We seek, among 11 crystals that contain indium, a crystal whose lattice thermal conductivity at 300 K is 14.74 W/(m K) to within 0.90 W/(m K). Each candidate is calculated in turn using PBEsol in the unnamed code. For each candidate, the transverse speed of sound from earlier calculations is:

```
candidate    structure  transverse speed of sound (km/s)
InCuTe2          I-42d                              1.85
In5AsP4           Imm2                              2.51
Al5InP6           C222                              3.89
Ga2In4As3P3       P3m1                              2.51
Ga2InSb3          Imm2                              2.17
Al2In2SbAs3       Amm2                              2.45
AlIn5As2P4        P3m1                              2.50
In7As6P            R3m                              2.22
Ga2In2Sb3As       Pmm2                              2.13
Mg2GaIn3O8        R-3m                              3.31
Ga2InN3           Imm2                              3.59
```

In earlier results for crystals that contain indium, crystals with a higher transverse speed of sound mostly have a higher lattice thermal conductivity at 300 K. This rule, which applies to crystals that contain indium, directs the search.

1. A first calculation, for Al2In2SbAs3, yields a lattice thermal conductivity at 300 K of 13.45 W/(m K).
2. This is too low, so a crystal with a higher transverse speed of sound is tried next: AlIn5As2P4, whose transverse speed of sound is 2.50 km/s. It gives 10.91 W/(m K).
3. Contrary to the expected trend, AlIn5As2P4 lies further from the target. The transverse speed of sound alone does not decide the outcome, and we proceed. Since the result is too low, we choose a crystal with a higher transverse speed of sound. This is Ga2In4As3P3, at 2.51 km/s. Its result is 14.89 W/(m K).

The condition is satisfied, and the search is complete after three runs.